A screen of crystals that contain strontium for a chosen shear modulus

Target: a shear modulus of 60.76 GPa, within 3.00 GPa, from a pool of 15 crystals that contain strontium. Each run covers one candidate, using SevenNet-0 in SevenNet.

Known values of the formation energy, taken from earlier calculations, are given for all candidates in the table.

| candidate | structure | formation energy (eV/atom) |
|---|---|---|
| Sr2ZrPbO6 | C2/m | -2.5048 |
| Sr2NF | R-3m | -1.8763 |
| SrHf2SnO6 | P4/mmm | -2.9337 |
| KSrNb2O6 | P4/mmm | -2.6686 |
| Sr2ZrIrO6 | P4/mmm | -2.3897 |
| SrZrAl2O6 | P4/mmm | -2.9355 |
| Sr4Sb2O | I4/mmm | -1.5866 |
| BaSrTa2O6 | Amm2 | -2.7115 |
| SrCaCdPt2 | Imm2 | -0.7823 |
| SrTi2PbO6 | I4mm | -2.7636 |
| BaSrRu2O6 | P4/mmm | -1.7634 |
| BaSrPb2HF7 | Amm2 | -2.7398 |
| Sr2Pd4BiAsP2 | Amm2 | -0.7594 |
| Sr4Bi2O | I4/mmm | -1.4883 |
| SrScCu10 | P6/mmm | -0.0944 |

For crystals that contain strontium, earlier results mostly pair a higher formation energy with a lower shear modulus. Candidates are picked with this in mind.

First up is Sr2Pd4BiAsP2: 15.95 GPa. Since the result falls short, the next pick has a lower formation energy: Sr2ZrIrO6 at -2.3897 eV/atom, yielding 61.98 GPa. The search is therefore over: this crystal meets 60.76 GPa.